Suppose we need the mean nearest-neighbour distance of HfTi3Si8 (Amm2) to be 2.506 Å, within 0.001 Å. We find the biaxial strain in the (100) plane that achieves this by calculating with PET-OMat-S in UPET at one setting after another. Only a fixed set of settings is available for the runs, namely -3, -2, -1 and 0 %.

The first run, at -3 %, gives 2.502 Å. The result so far is too low. Since stretching a crystal usually moves its atoms apart, the next setting should lie on the side that corrects this, so we ran -1 %, which gave 2.509 Å.

From a linear estimate based on the last two runs, about -1.9 % should reach the target. The closest setting available is -2 %, giving 2.506 Å. The value is within the tolerance, which completes the search after three runs.